# Search over strain along [110] under uniaxial stress for a set uniaxial stress in TiNbN2 (P4/mmm)

Calculations with PBE, run in CP2K, are used to find the strain along [110] under uniaxial stress at which TiNbN2 (P4/mmm) has a uniaxial stress of 2.764 GPa to within 0.600 GPa. No settings other than -1, -0.5, +0.5 and +1 % are available for calculation.

At -1 %, the first result is -6.290 GPa. So far the value is too low. It is known that more stretching needs more tensile stress. Accordingly, -0.5 % is tried next and gives -3.064 GPa. By a linear estimate the target lies at about +0.40 %. The nearest setting is +0.5 %, and it returns 2.897 GPa. The result is close enough to the target, and no further runs are needed.

For reference, the runs are tabulated here in the sequence in which they were made.

| strain (%) | uniaxial stress (GPa) |
|---|---|
| -1 | -6.290 |
| -0.5 | -3.064 |
| 0.5 | 2.897 |